## Exercise: screening crystals of space group I-42d by longitudinal speed of sound

The task is to find, among 10 crystals of space group I-42d, one whose longitudinal speed of sound is 4.607 km/s to within 0.100 km/s. Each candidate is calculated in turn with PET-OMAD-S in UPET. For each candidate, the mean nearest-neighbour distance is available from earlier calculations, as listed here.

```json
[
  {"candidate": "ZnSiSb2", "mean nearest-neighbour distance (Å)": 2.595},
  {"candidate": "CuBTe2", "mean nearest-neighbour distance (Å)": 2.349},
  {"candidate": "NaGaS2", "mean nearest-neighbour distance (Å)": 2.401},
  {"candidate": "ZnSiAs2", "mean nearest-neighbour distance (Å)": 2.387},
  {"candidate": "BSi2Sb", "mean nearest-neighbour distance (Å)": 2.173},
  {"candidate": "LiBS2", "mean nearest-neighbour distance (Å)": 2.049},
  {"candidate": "AlAgS2", "mean nearest-neighbour distance (Å)": 2.325},
  {"candidate": "LiGaSe2", "mean nearest-neighbour distance (Å)": 2.440},
  {"candidate": "MgHgTe2", "mean nearest-neighbour distance (Å)": 2.795},
  {"candidate": "CdSnAs2", "mean nearest-neighbour distance (Å)": 2.628}
]
```

For crystals of space group I-42d, earlier results suggest that the longitudinal speed of sound tends to be lower when the mean nearest-neighbour distance is larger. We let this guide the search. The first candidate is BSi2Sb, and its longitudinal speed of sound comes out as 6.283 km/s. Too high. We therefore choose LiGaSe2, whose mean nearest-neighbour distance is larger (2.440 Å), and find 3.743 km/s. A straight line through the last two results puts the target at a mean nearest-neighbour distance of about 2.349 Å. Of the remaining crystals, CuBTe2 comes nearest (2.349 Å), and it gives 4.543 km/s. We have found the crystal we were looking for, which ends the search.